In this example we ask which of 11 crystals that contain iron has a shear modulus of 100.1 GPa, within 2.0 GPa. The shear modulus is calculated for one candidate at a time, using MACE-MPA-0 in MACE.

We start from earlier calculations, which provide the volume per atom of each candidate. The following table summarizes them.

| candidate | volume per atom (Å³) |
|---|---|
| MnGa2FeF10 (C2/m) | 13.611 |
| Mn3Fe5 (Cmm2) | 11.194 |
| V6FeGe (Pm-3) | 12.724 |
| Fe2NiPt (P2/m) | 12.883 |
| V2MnFe (P4/mmm) | 11.782 |
| Fe2SiGe (P-6m2) | 13.519 |
| Nb2FeRu (P4/mmm) | 15.346 |
| MnFe2Pd3 (Pmmm) | 14.384 |
| Cr2Fe2C (P4/mmm) | 10.639 |
| MnFe2Co (Imma) | 11.630 |
| AlFe2Cu (Pmmm) | 12.175 |

Earlier results for crystals that contain iron show that those with a larger volume per atom mostly have a lower shear modulus. We use this trend to guide our choice. For the first run we choose MnGa2FeF10, and obtain 38.8 GPa. The result falls short of the target. Following the rule of thumb, we move to a smaller volume per atom and calculate Cr2Fe2C, whose volume per atom is 10.639 Å³. The result is 107.0 GPa. A straight line through the last two results places the target at a volume per atom of about 10.940 Å³. Of the remaining candidates, Mn3Fe5 comes nearest, with 11.194 Å³, and it gives 85.4 GPa. After three runs, the search can be brought to a close. The results so far, read together with the guiding rule, place the volume per atom of the wanted crystal between 10.639 Å³ and 11.194 Å³. None of the candidates not yet tried lies in this interval. The nearest value obtained was that of Cr2Fe2C, at 107.0 GPa.